The biaxial strain in the (10-10) plane at which the density of AlInSbAs (P3m1) reaches 5.063 g/cm³, within 0.010 g/cm³, is sought by calculations with LDA in CP2K. Only the settings -0.75, 0, +0.75 and +1.5 % are available for runs.

The initial calculation is performed at 0 % and yields 5.036 g/cm³.

The value obtained so far is too low. Since stretching a crystal usually lowers its density, -0.75 % was run next, and 5.085 g/cm³ was obtained. The search ends without a setting being found. The results for -0.75 % and 0 %, which are neighbours among the available settings, enclose 5.063 g/cm³, yet both lie outside the tolerance. -0.75 % comes closest, at 5.085 g/cm³. By linear interpolation, 5.063 g/cm³ would be reached at about -0.41 %.